### Matching a target ionisation energy within a set of films that contain nitrogen

Which of 12 films that contain nitrogen has an ionisation energy of 6.46 eV, within 0.10 eV? The ionisation energy is calculated with r2SCAN in VASP for one candidate at a time. The mean nearest-neighbour distance of each candidate is known from earlier calculations:

| candidate | crystal structure | film | mean nearest-neighbour distance (Å) |
|---|---|---|---|
| Li2CN2(100) | I4/mmm | 3.7 Å | 1.53 |
| YSc4N5(100) | C2/m | 9.3 Å | 2.10 |
| In3As2N(100) | I-4m2 | 4.1 Å | 2.34 |
| AlGa5N6(10-10) | P31m | 14.3 Å | 1.90 |
| GaN(110) | rock salt | 10.5 Å | 2.04 |
| YSc2InN4(100) | I4/mmm | 9.3 Å | 2.24 |
| AlN(110) | zinc blende | 4.6 Å | 1.82 |
| Sc4InN5(010) | Immm | 4.5 Å | 2.17 |
| ZnSiN2(11-20) | P3m1 | 7.6 Å | 1.76 |
| NaNO2(010) | Imm2 | 8.1 Å | 1.54 |
| TaNO(001) | C2/m | 12.8 Å | 1.94 |
| GaBN2(11-20) | P3m1 | 4.3 Å | 1.58 |

Earlier results for films that contain nitrogen show that those with a larger mean nearest-neighbour distance mostly have a lower ionisation energy. This guides the choice of candidates.

First candidate: AlN(110). Its ionisation energy is 5.32 eV. The value is too low. NaNO2(010), with a smaller mean nearest-neighbour distance of 1.54 Å, comes next and gives 6.53 eV. This crystal satisfies the search for 6.46 eV. Total: two runs.